For ZrSiC2 (R3m), the pressure is varied until the density is within 0.020 g/cm³ of 4.927 g/cm³. The runs use r2SCAN in VASP 6.6.1. No runs can be made at settings other than 0, 5, 10 and 20 GPa.

The initial run is at 0 GPa. It gives 4.456 g/cm³. The next run uses 10 GPa and gives 4.707 g/cm³. It was chosen because the value so far is too low and pressure raises the density. The linear estimate from the last two runs is about 18.8 GPa. The closest setting that can be run is 20 GPa, and it gives 4.929 g/cm³. With 4.929 g/cm³ at 20 GPa, the target is reached. In total, three runs were needed.

The table lists the runs above in the sequence in which they were made.

```
pressure (GPa)  density (g/cm³)
0                         4.456
10                        4.707
20                        4.929
```